**Dependence of the birefringence of Ba2ZrPbO6 (Fm-3m) on the biaxial strain in the (111) plane**

Calculations with PBEsol, performed in VASP 6.6.1, are used to find the biaxial strain in the (111) plane at which Ba2ZrPbO6 (Fm-3m) has a birefringence of -0.0281, allowing a deviation of 0.0030. Calculations are available only at the settings -2, -1, 0, +1 and +2 %.

A first calculation at 0 % gives a value of 0.0000. The first result exceeds the target. To learn which way the value changes, a second run is made at -1 %, and it yields 0.0139. A straight line fitted to the previous two runs crosses the target at about +2.0 %. The next calculation uses the closest available setting, +2 %, and yields -0.0274. That result is within the tolerance, and the search is complete after three runs.